The task: find, among 13 crystals of space group C2, one with a minimum direct gap of 5.6 eV, to within 0.2 eV. Each candidate is calculated separately with r2SCAN in GPAW. These calculations start from structures relaxed with PBEsol. For every candidate, we already know the mean atomic mass:

| candidate | mean atomic mass (u) |
|---|---|
| In2Ag2Te3Se | 113 |
| In2Cu2Te3S | 96 |
| KInP2S7 | 40 |
| YScSi2O7 | 27 |
| AlGa2As2P | 58 |
| Ga2In4As5P | 84 |
| HfSi2O6 | 37 |
| LuScSi2O7 | 35 |
| LiGaAs2O7 | 31 |
| In2Cu2SeS3 | 66 |
| ZrSi2O6 | 27 |
| In2Ag2Te3S | 108 |
| Ga3In2N5 | 51 |

In crystals of space group C2, mean atomic mass and minimum direct gap mostly move in opposite directions: a higher mean atomic mass goes with a smaller minimum direct gap. Earlier results show this, and we use it here. First candidate: Ga2In4As5P. Result: 0.4 eV. Too low. We move to a lower mean atomic mass and pick YScSi2O7, whose mean atomic mass is 27 u. This gives 5.6 eV. The result is within the tolerance of the target. We have found the crystal.